Here's the question. At what biaxial strain in the (001) plane does the density of Rb2S (antifluorite) reach 2.891 g/cm³, within 0.006 g/cm³? We answer it with PBE+D3(BJ) calculations in CP2K. The choices are -1.6, -0.8, 0, +0.8 and +1.6 %. Those are the only settings we can run.

We start at 0 %. That gives 2.920 g/cm³.

So far the value is too high. We know that stretching a crystal usually lowers its density. So the next setting is +1.6 %. It gives 2.858 g/cm³.

The straight line through the last two results reaches the target near +0.75 %. So next is +0.8 %, the closest we have. That gives 2.889 g/cm³.

Close enough to 2.891 g/cm³. We can stop.